### The biaxial strain in the (100) plane that gives BaSn2PbO6 (Amm2) a chosen mean nearest-neighbour distance

The question here is at which biaxial strain in the (100) plane the mean nearest-neighbour distance of BaSn2PbO6 (Amm2) reaches 2.127 Å, within 0.002 Å. It is answered with r2SCAN calculations in VASP. For this question the available runs cover -4.5, -3, -1.5 and 0 % only.

A first calculation at -1.5 % returns 2.158 Å.

Given that stretching a crystal usually moves its atoms apart, a result that is too high calls for a move toward -3 %. The run there gives 2.142 Å.

A straight line through the last two runs reaches the target at about -4.4 %. The nearest available setting is -4.5 %, which gives 2.126 Å.

The result lies within the allowed deviation from the target, so the search ends after three runs.